Tuning the band gap of P (R-3m) by pressure

Using LDA in FLEUR, we looked for the pressure at which the band gap of P (R-3m) comes to 0.96 eV, allowing a deviation of 0.10 eV. The crystal structures had been relaxed beforehand with HSE06+D3. The available runs are restricted to 0, 2, 4 and 6 GPa, and intermediate settings were not computed.

Starting at 0 GPa, we obtain 2.78 eV.

With the first run at an extreme setting giving too high a value, there was only one way to go, and 2 GPa was run next, giving 1.62 eV.

A straight line through the last two runs reaches the target at about 3.1 GPa. The nearest available setting is 4 GPa, which gives 0.90 eV.

This lies within the tolerance around the target of 0.96 eV, so the search ends after three runs.